The search concerns 11 crystals of space group P-6m2 that contain bromine. The aim is to find one with a maximum zone-centre phonon frequency without LO shift of 90.4 cm⁻¹ ± 20.0 cm⁻¹, calculating the candidates one at a time with PET-MAD-S 1.6 in UPET. For each candidate, the volume per atom is already available from previous calculations.

<table>
<tr><th>candidate</th><th>volume per atom (Å³)</th></tr>
<tr><td>Na2BrN</td><td>21.24</td></tr>
<tr><td>Cs3IBr2</td><td>51.54</td></tr>
<tr><td>KSr2AsBr2</td><td>34.02</td></tr>
<tr><td>Cs3HBr2</td><td>43.51</td></tr>
<tr><td>Cs3BrCl2</td><td>44.32</td></tr>
<tr><td>Zn2IBr3</td><td>30.18</td></tr>
<tr><td>La2BrNF2</td><td>21.03</td></tr>
<tr><td>KSnPBr2</td><td>31.77</td></tr>
<tr><td>RbPb2PBr2</td><td>32.33</td></tr>
<tr><td>Mg2IBr3</td><td>32.98</td></tr>
<tr><td>KTiPBr2</td><td>28.32</td></tr>
</table>

Previous results for crystals of space group P-6m2 that contain bromine relate the two properties. Those with a larger volume per atom mostly have a lower maximum zone-centre phonon frequency without LO shift, and this directs the choice.

The first candidate is Cs3BrCl2. Its maximum zone-centre phonon frequency without LO shift comes out as 149.1 cm⁻¹.

A value above the target calls for a larger volume per atom. The choice is Cs3IBr2, whose volume per atom is 51.54 Å³, and its result is 93.7 cm⁻¹.

This is the crystal sought. The search ends after two runs.